The aim is to find the pressure that gives ReB2 (P6_3/mmc) a density of 12.722 g/cm³, to within 0.010 g/cm³. We run calculations with SevenNet-l3i5 in SevenNet to find it. The runs are limited to 0, 1.5, 3 and 6 GPa.

We begin with a run at 0 GPa. It gives 12.489 g/cm³. The value so far is too low. We know that pressure raises the density. So the next run used 3 GPa. It gave 12.607 g/cm³. We draw a straight line through the last two results. It meets the target at about 5.9 GPa. So we run at 6 GPa, the closest available setting, and get 12.721 g/cm³. That is close enough to the target of 12.722 g/cm³. The search stops here.

The table below lists all runs in the order they were made.

```
pressure (GPa)	density (g/cm³)
0	12.489
3	12.607
6	12.721
```